For CsSnI3 (cubic perovskite) we seek the share of Sn replaced by Pb that brings its density to 4.599 g/cm³, allowing a tolerance of 0.020 g/cm³. The calculations are run with PET-MAD-S 1.6 in UPET 0.3.1. The calculations can be carried out only at the following settings: 0, 25, 50, 75 and 100 %.

A first calculation at 50 % yields 4.520 g/cm³. Too low so far. To learn which way the value moves, we add a run at 25 %, which yields 4.440 g/cm³. The straight line through the last pair of points crosses the target at about 75 %, so the next run is at 75 %, the nearest setting. It yields 4.600 g/cm³. The target is reached at 75 %, where the value is 4.600 g/cm³, after three runs.